# Identifying a crystal with the target maximum zone-centre phonon frequency without LO shift among crystals of space group P-6m2

To find a maximum zone-centre phonon frequency without LO shift of 161.74 cm⁻¹ within 20.00 cm⁻¹ among 11 crystals of space group P-6m2, candidates are calculated one at a time with PET-OMAD-S in UPET.

The known mean atomic mass of the candidates is as follows:

```
candidate   mean atomic mass (u)
CdPt2Sn                      155
CuAgN                         62
CuSn4As3                      95
GaIr2Sn                      143
BaSrZr2S6                     60
Cu6RhIr                       85
TiAlMoC                       46
LiMg4As3                      41
La2ZnPtGe2                   114
V6SiGe                        51
Zr4AlCdC2                     66
```

Among crystals of space group P-6m2, a higher mean atomic mass has mostly gone with a lower maximum zone-centre phonon frequency without LO shift in earlier results. The choice is guided by this.

The search begins with Zr4AlCdC2, with a maximum zone-centre phonon frequency without LO shift of 576.17 cm⁻¹. Since the result is too high, we turn to a higher mean atomic mass and take CdPt2Sn (155 u). It gives 166.73 cm⁻¹. The search therefore ends here, with this crystal as the one sought.